Using PBEsol in the unnamed code, we calculate the elastic constant C11 of 10 crystals of four elements one at a time until one reaches 176.5 GPa, within 20.0 GPa.

From earlier calculations, each candidate has the following mean nearest-neighbour distance:

| candidate | structure | mean nearest-neighbour distance (Å) |
|---|---|---|
| TiNi4SiO8 | F-43m | 1.82 |
| TiTa2VC4 | P4/mmm | 2.17 |
| CdSnAsP | R3m | 2.53 |
| HfAlWC | P-6m2 | 2.33 |
| Mg2CdHgTe4 | P3m1 | 2.80 |
| SrMg2InSn | I4mm | 3.00 |
| NaLaTi2O6 | P4/mmm | 2.08 |
| Lu6AlGaO12 | R-3 | 2.03 |
| Zn2Ni2SbAs | P4mm | 2.54 |
| ZrMo2CN2 | P3m1 | 2.16 |

Among crystals of four elements, a larger mean nearest-neighbour distance mostly goes with a lower elastic constant C11, according to earlier results. This guides our next pick. For TiTa2VC4, our first candidate, the elastic constant C11 is 717.7 GPa. The value is too high. Next comes SrMg2InSn, whose mean nearest-neighbour distance of 3.00 Å is larger, and it gives 70.6 GPa. A straight line through the last two results puts the target at a mean nearest-neighbour distance of about 2.86 Å. Of the candidates left, Mg2CdHgTe4 comes nearest (2.80 Å), and it gives 56.8 GPa. The value for Mg2CdHgTe4 departs from the target, against expectation. We keep in mind that the mean nearest-neighbour distance is only a guide, and go on. Since the value lies below the target, we move to a smaller mean nearest-neighbour distance and take Zn2Ni2SbAs, at 2.54 Å. It yields 169.2 GPa. This crystal meets the requirement, and we end the search.